We search for the biaxial strain in the (11-20) plane that brings the mean nearest-neighbour distance of Ti4HgPbC2 (P-6m2) to 2.366 Å ± 0.001 Å. All runs use MACE-MPA-0 in MACE. Only the settings -1, -0.5, 0, +0.5 and +1 % can be used.

First run: 0 %, giving 2.361 Å. The last result is too low, and stretching a crystal usually moves its atoms apart. The next setting is +0.5 %. It yields 2.363 Å. A straight line through the last two runs reaches the target at about +1.25 %. The nearest available setting is +1 %. It gives 2.366 Å. The target is met within the tolerance, and the search is complete.

All runs described above are listed here in order.

```json
[
  {"strain (%)": 0, "mean nearest-neighbour distance (Å)": 2.361},
  {"strain (%)": 0.5, "mean nearest-neighbour distance (Å)": 2.363},
  {"strain (%)": 1, "mean nearest-neighbour distance (Å)": 2.366}
]
```